### Search over pressure for a chosen lattice parameter c of Al2CoNi (P4/mmm)

Using MACE-MPA-0 in MACE, I searched for the pressure at which Al2CoNi (P4/mmm) has a lattice parameter c of 5.605 Å, to within 0.007 Å. The available runs cover 0, 4, 8, 12 and 16 GPa and nothing in between.

At 8 GPa the result is 5.642 Å.

At this point the value was too high, and it is known that pressure usually shortens the lattice parameters. Following that, I tried 12 GPa, which gave 5.607 Å. That is within the tolerance, so I ended the search here after two runs.